**Finding the biaxial strain in the (0001) plane that gives VWSe2S2 (P3m1) a chosen mean nearest-neighbour distance**

The task here is to find the biaxial strain in the (0001) plane at which the mean nearest-neighbour distance of VWSe2S2 (P3m1) comes to 2.4410 Å, within 0.0010 Å. We answer it by calculation with PBE+D3(BJ) in VASP. We are restricted to the settings 0, +1, +2 and +3 %, since these are the only ones for which calculations can be run.

The first run, at 0 %, gives 2.4177 Å. It helps here to recall that stretching a crystal usually moves its atoms apart. The value obtained so far is too low, so the next run uses +2 %, on the side this indicates, and yields 2.4330 Å. A straight line through the last two points meets the target at about +3.0 %. The nearest available setting, +3 %, yields 2.4411 Å. This is close enough to the target, and no further run is needed.